Among 13 oxygen-doped crystals, the search looks for one with a change in volume per atom of -0.50 % (within 0.09 %). Each candidate is calculated separately with PBEsol in VASP.

For each candidate, the distance to the site's neighbours is already known from previous calculations. These values are listed below.

```
candidate  crystal structure                                                              defect  mean distance to neighbours (Å)
NbMoB4                  Pmmm                                           O-doped, cell of 24 atoms                           1.9877
HfTiN2                P4/mmm                                           O-doped, cell of 32 atoms                           2.3136
Na3N                  P6/mmm                                           O-doped, cell of 32 atoms                           2.5225
Y2Sc3N5                 C2/m                                           O-doped, cell of 30 atoms                           2.3582
MoN                 P6_3/mmc                                           O-doped, cell of 32 atoms                           2.2144
Hf4BC3                 Pm-3m                                           O-doped, cell of 32 atoms                           2.3109
CeP                rock salt                                           O-doped, cell of 32 atoms                           2.7034
Nb2W3C2N3               P3m1                                           O-doped, cell of 40 atoms                           2.2392
Sc2AlN3                P-3m1                                           O-doped, cell of 24 atoms                           2.2036
InAlN2                    Cm  O-doped, +1% biaxial strain in the (10-10) plane, cell of 32 atoms                           2.1208
RbZn4As3              P4/mmm                                           O-doped, cell of 32 atoms                           2.6097
ZrNb3C4                 R-3m                                           O-doped, cell of 32 atoms                           2.3316
ZrHf3N4               P4/mmm                                           O-doped, cell of 32 atoms                           2.3105
```

Within oxygen-doped crystals, previous results show an opposite trend between the two properties: as the distance to the site's neighbours increases, the change in volume per atom mostly decreases. The next candidate is chosen with this in mind.

First, O-doped CeP is calculated. Its change in volume per atom is -2.27 %. That is below the target. The next candidate therefore has a smaller distance to the site's neighbours: O-doped Y2Sc3N5, at 2.3582 Å, which gives -0.53 %. This is the crystal that was looked for, found after two runs.